Biaxial strain in the (001) plane as a means of setting the density of MnGa4 (Im-3m)

We determine the biaxial strain in the (001) plane at which the density of MnGa4 (Im-3m) reaches 6.479 g/cm³ to within 0.020 g/cm³, using r2SCAN calculations in GPAW 26.7.0. The settings considered here are limited to -1.2, 0, +1.2 and +2.4 %.

An initial run at 0 % yields 6.410 g/cm³.
The result to date is too low. It is established that stretching a crystal usually lowers its density, so the search continues with -1.2 %, for which a value of 6.516 g/cm³ is obtained.
The search terminates without success. The settings -1.2 % and 0 %, which are neighbours in the available range, bracket 6.479 g/cm³ without either meeting the tolerance. Of these, -1.2 % comes closest, with 6.516 g/cm³, and linear interpolation suggests approximately -0.8 %.